For Co3Cu3Sn2 (Amm2), we want the biaxial strain in the (001) plane that gives a density of 10.04 g/cm³ within 0.02 g/cm³. Calculations with PBEsol in VASP 6.6.1 settle this. The set of possible settings is limited to -4.5, -3, -1.5 and 0 %.

The search begins with a run at -1.5 %, which gives 9.86 g/cm³.

So far the result is too low, and stretching a crystal usually lowers its density. That points to -4.5 % as the next setting. It gives 10.04 g/cm³.

This is within the tolerance, so the search ends here.